Problem: which of 9 crystals that contain arsenic has a shear modulus of 50.02 GPa, within 0.80 GPa? The shear modulus is calculated with r2SCAN+D3(BJ)-ATM in the unnamed code, one candidate at a time.

Earlier calculations give the following values of formation energy for the candidates.

| candidate | formation energy (eV/atom) |
|---|---|
| AlGa2As2P (P3m1) | -0.5191 |
| Al3Sb2As (P3m1) | -0.3142 |
| In4SbAsP2 (Pmm2) | -0.2949 |
| Al3AsP2 (P3m1) | -0.6844 |
| Al3AsP2 (Cmc2_1) | -0.6840 |
| Al6As5P (P31m) | -0.6231 |
| Al3As2P (Cmc2_1) | -0.6433 |
| Al2In2SbAsP2 (Pmm2) | -0.3992 |
| In4SbAs3 (P-43m) | -0.3130 |

To choose the next candidate, use the trend seen earlier for crystals that contain arsenic: those with a higher formation energy mostly have a lower shear modulus. For Al2In2SbAsP2, the first candidate, the calculation gives 35.79 GPa. That is too low, so a crystal with a lower formation energy comes next: Al3As2P, with a formation energy of -0.6433 eV/atom. It gives 45.93 GPa. Too low. Next is Al3AsP2 (P3m1), chosen for its lower formation energy of -0.6844 eV/atom, and it gives 49.48 GPa. This is the crystal that was looked for, so the search ends here.